The share of Rb replaced by K at which Rb3Bi (Fm-3m) attains a prescribed volume per atom

At which share of Rb replaced by K does Rb3Bi (Fm-3m) reach a volume per atom of 45.670 Å³, within 0.300 Å³? This is answered with r2SCAN calculations in the unnamed code. Only the settings 0, 33.3, 66.7 and 100 % are available for calculation.

Starting at 100 %, the result is 39.861 Å³.

At the starting setting, which lies at one end of the range, the value came out too low. All remaining candidates lie on one side of this setting. Of these, 66.7 % was run next. Its result is 40.991 Å³.

The last step moved toward the target without reaching it. Going further, the run at 33.3 % gives 43.299 Å³.

The target has not yet been reached in this direction. The next run is at 0 % and gives 45.567 Å³.

The deviation from 45.670 Å³ is within the tolerance. In total, the search took four runs.